# Search over pressure for a target lattice parameter c in Zr2SN2 (P6_3/mmc)

The following runs, performed with PET-MAD-S 1.6+D3(BJ) in UPET, seek the pressure that brings the lattice parameter c of Zr2SN2 (P6_3/mmc) to 12.68 Å, with a tolerance of 0.01 Å. Calculations are available only at the following settings: 0, 1.5, 3 and 4.5 GPa.

The initial setting is 0 GPa, and the corresponding result is 12.77 Å.

So far the result is too high. It is known that pressure usually shortens the lattice parameters. The search therefore moves to 1.5 GPa, which yields 12.72 Å.

Linear estimation from the two latest results suggests a setting of about 2.7 GPa. The nearest one available, 3 GPa, returns 12.68 Å.

With this result inside the tolerance, the search is complete after three runs.